### Target formation energy among crystals that contain scandium

Which of 12 crystals that contain scandium has a formation energy of −0.364 eV/atom, to within 0.090 eV/atom? Calculations with PBE in VASP, one candidate at a time, answer this. Earlier calculations provide the volume per atom for every candidate, shown here.

| candidate | structure | volume per atom (Å³) |
|---|---|---|
| ScAl2InO6 | P-3m1 | 10.9 |
| ScNi4Sb2 | P4_2/mnm | 15.5 |
| Sc3TiN4 | Pm-3m | 11.0 |
| Sc4FeCo3Rh4 | P2/m | 15.2 |
| ScMn5Sn2C2 | I4/mmm | 14.0 |
| ScInO3 | P3m1 | 12.2 |
| ScV5Si5 | C2/m | 13.8 |
| ScRe6Sn6 | P6/mmm | 18.9 |
| Sc2Zr2GaIn | P-6m2 | 21.7 |
| ScGe | Cmcm | 19.3 |
| Sc3NiGe3 | Pnma | 17.8 |
| Sc3Cr2Si3 | Cmcm | 16.9 |

In earlier work on crystals that contain scandium, the formation energy has generally been higher where the volume per atom is larger, so we pick candidates with that in mind.

1. The search begins with Sc4FeCo3Rh4, giving −0.541 eV/atom.
2. Too low, then, so we look for a larger volume per atom and pick ScNi4Sb2 (15.5 Å³). The result is −0.371 eV/atom.

The result meets the target of −0.364 eV/atom, so this is the crystal we wanted.